Which of these 10 crystals that contain oxygen has a minimum direct gap of 4.27 eV, within 0.20 eV? I answered this with PBE0 calculations in VASP 6.6.1, one candidate after another. The geometries come from an earlier relaxation with PBE.

The candidates and their mean atomic masses, which are already known:

| candidate | structure | mean atomic mass (u) |
|---|---|---|
| CdSn2O5 | Cmcm | 53.73 |
| TiSiO4 | P-3m1 | 23.32 |
| Si3SnO8 | P-4 | 27.58 |
| Ba2ZrTiO6 | Pmm2 | 50.97 |
| HfO2 | P4_2/nmc | 70.16 |
| YAlO3 | cubic perovskite | 32.78 |
| LaScAl2O6 | P4/mmm | 33.38 |
| Ba2TiPbO6 | P4/mmm | 62.57 |
| SnO2 | P6_222 | 50.24 |
| Li8HfO6 | R-3 | 22.00 |

For crystals that contain oxygen, earlier results suggest that the minimum direct gap is mostly smaller when the mean atomic mass is higher. I pick the next candidate with this in mind.

The first run, on YAlO3, gives 5.79 eV. Too high, so I move to a higher mean atomic mass and pick SnO2 (50.24 u). The result is 4.36 eV. This is the crystal I was looking for.